Which crystal has a longitudinal speed of sound of 5.014 km/s, within 0.100 km/s? There are 14 crystals of two elements to choose from. We calculate the longitudinal speed of sound for one at a time, with RPBE in GPAW 26.7.0.

For every candidate we already know the mean atomic mass. The table gives it.

```
candidate    structure  mean atomic mass (u)
NiSi2         fluorite                    38
LaP          rock salt                    85
LaBi         rock salt                   174
SiGe             P-6m2                    50
Ge3As4           P-43m                    74
ScRu         CsCl type                    73
InN          rock salt                    64
SiSn       zinc blende                    73
ScPt         CsCl type                   120
Si3As4           P-43m                    55
HfRu         CsCl type                   140
HfPt         CsCl type                   187
InAs         rock salt                    95
ScN          rock salt                    29
```

Among crystals of two elements, a higher mean atomic mass mostly goes with a lower longitudinal speed of sound. This is known from earlier results, and it guides our choice.

1. For HfPt, the first candidate, we get 3.592 km/s.
2. Too low. We move to a lower mean atomic mass and choose ScPt (120 u). This gives 4.112 km/s.
3. We are too low. A crystal with a lower mean atomic mass should help. LaP has 85 u and gives 5.025 km/s.

The search ends here, since this crystal is the one we looked for.